## Search over pressure for a set minimum direct gap in La2SO2 (P-3m1)

PBE calculations in CP2K 2026.2 are used to find the pressure that gives La2SO2 (P-3m1) a minimum direct gap of 3.62 eV. A result within 0.01 eV counts as a match. Calculations can be run at 0, 2, 4, 6 and 8 GPa and at no other settings.

First run: 3.47 eV at 0 GPa.

The search began at the end of the range. That first value was too low. So the remaining settings all lie on one side. Next comes 2 GPa, which gives 3.53 eV.

The last step went the right way but not far enough. The next run is at 4 GPa, further on. It gives 3.58 eV.

The last two points, joined by a straight line, meet the target at about 5.6 GPa. The closest setting on offer is 6 GPa. There the value is 3.62 eV.

The result meets the target within the tolerance. No further runs are needed.